### Looking for the pressure that gives Hf (hcp) the wanted mean nearest-neighbour distance

At which pressure does the mean nearest-neighbour distance of Hf (hcp) come to 3.081 Å, give or take 0.002 Å? We answer this with MS2 runs in GPAW. The available settings are limited to 0, 1.5, 3, 4.5 and 6 GPa, and the answer must be sought among these.

We started at 0 GPa and got 3.093 Å. 1.5 GPa is the next setting to try, since the current value is too high and pressure usually brings the atoms closer together. It comes out at 3.081 Å. That matches 3.081 Å within the tolerance. Search finished.